The volume per atom of Sr2ScNbO6 (I4/m) is to be brought to 13.36 Å³, with a tolerance of 0.02 Å³, by varying the strain along [100] under uniaxial stress. All values are obtained from r2SCAN calculations in VASP. Calculations can be carried out at the following settings only: -1.5, 0, +1.5 and +3 %.

The search is begun at 0 %, where 13.15 Å³ is found. It is known that stretching a crystal usually gives it more volume. With the current value too low, the setting is therefore moved to +1.5 %, and 13.26 Å³ is obtained.

The linear estimate from the last two runs is about +2.9 %. Since +3 % is the nearest available setting, it is chosen, and it gives 13.37 Å³. Since this lies within the tolerance, no further run is needed.